MgSnO2 (Imma): finding the pressure that gives a chosen mean nearest-neighbour distance

This section determines the pressure at which MgSnO2 (Imma) attains a mean nearest-neighbour distance of 2.023 Å, with a tolerance of 0.001 Å. All runs use PET-MAD-S 1.6+D3(BJ) in UPET. Only the settings 0, 2, 4 and 8 GPa can be computed.

The first run, at 0 GPa, gives 2.043 Å. The current value is too high. Since pressure usually brings the atoms closer together, the setting should move accordingly. The next run uses 2 GPa. Its value is 2.036 Å. A linear estimate from the last two runs puts the target near 5.7 GPa. We run at 4 GPa, the closest available setting, and obtain 2.031 Å. By a linear estimate, the target lies at about 7.2 GPa. The closest setting we can use is 8 GPa, which gives 2.023 Å. This value is close enough to the target of 2.023 Å. No further run is needed.

The complete sequence of runs is given in the table that follows. Each row corresponds to one run, in chronological order.

```
pressure (GPa),mean nearest-neighbour distance (Å)
0,2.043
2,2.036
4,2.031
8,2.023
```